Here's a search for the pressure at which Al2Au (antifluorite) has a Drude plasma energy of 7.73 eV (tolerance 0.01 eV). All runs are RPBE, done in VASP. The atomic positions and cells were relaxed with PBEsol first, and the calculations here were run on those structures. The calculations can only be done at 0, 2.5, 5, 7.5 and 10 GPa. Any answer has to come from that set.

At 0 GPa, the first calculation comes out at 7.60 eV.

Since the first run used an extreme setting and its value was too low, the search can only move one way from there. The next run, with 2.5 GPa, gave 7.65 eV.

Drawing a straight line through the last two results puts the target at roughly 6.5 GPa. The closest available setting, 7.5 GPa, gives 7.73 eV.

Good enough, as it's inside the tolerance, and the search ends there.